Setting the density of TiNiSi (half-Heusler) through the share of Ni replaced by Pt

For TiNiSi (half-Heusler), the share of Ni replaced by Pt is sought at which the density equals 6.3 g/cm³ within a tolerance of 0.2 g/cm³. The calculations use PBE in VASP. At settings other than 0, 25, 50, 75 and 100 %, no runs could be done.

The calculation at 0 % serves as a starting point and gives 5.2 g/cm³.

The value from the first run is too low, and that run used the extreme setting. Accordingly, the search continues on the one remaining side with 25 %, which gives 6.2 g/cm³. This result is close enough to the target of 6.3 g/cm³, so the search stops here, after two runs in total.